Target maximum zone-centre phonon frequency without LO shift among crystals that contain rhodium

This section searches 15 crystals that contain rhodium for a maximum zone-centre phonon frequency without LO shift of 272.38 cm⁻¹ ± 7.00 cm⁻¹. Calculations use PET-OMat-S in UPET 0.3.1, one candidate at a time. Mean atomic mass of the candidates, known in advance:

| candidate | structure | mean atomic mass (u) |
|---|---|---|
| Al3Rh | P4/mmm | 45.96 |
| Al4Co2RhRu | Pmm2 | 53.72 |
| RhRu11 | Amm2 | 101.22 |
| Pt7Rh3 | P3m1 | 167.43 |
| Al3Cu2Rh | P4/mmm | 51.82 |
| Ti3Al3RhRu5 | P4mm | 69.40 |
| Ni2Cu2Rh | I4/mmm | 69.48 |
| MnRhSb6 | C2/m | 111.05 |
| HfRh3 | Cu3Au type | 121.81 |
| TiAl5Rh | P4/mmm | 40.81 |
| Al5CoRh4 | P4/m | 60.55 |
| Zr2Rh | I4/mcm | 95.12 |
| RhW | P4/mmm | 143.38 |
| AlAgRhRu | F-43m | 84.71 |
| Al5Rh4Ru | P4/m | 64.76 |

Trend used for selection, valid for crystals that contain rhodium: a higher mean atomic mass usually goes with a lower maximum zone-centre phonon frequency without LO shift, according to earlier results.

First calculated: RhRu11, with a maximum zone-centre phonon frequency without LO shift of 259.18 cm⁻¹.

Too low. Next candidate with a lower mean atomic mass: Zr2Rh (95.12 u), result 205.75 cm⁻¹.

Zr2Rh does not follow the rule of thumb: its result lies further from the target. Mean atomic mass alone does not determine the outcome. Since the value is below the target, Al5CoRh4 is chosen for its lower mean atomic mass (60.55 u). Result: 378.37 cm⁻¹.

Linear estimate from the last two results: mean atomic mass ≈ 81.78 u. Nearest remaining candidate: AlAgRhRu (84.71 u), result 255.11 cm⁻¹.

A straight line through the last two results puts the target at a mean atomic mass of about 81.32 u. Of the candidates left, Ni2Cu2Rh comes nearest, at 69.48 u, and it gives 269.24 cm⁻¹.

The crystal sought has been found, after five runs.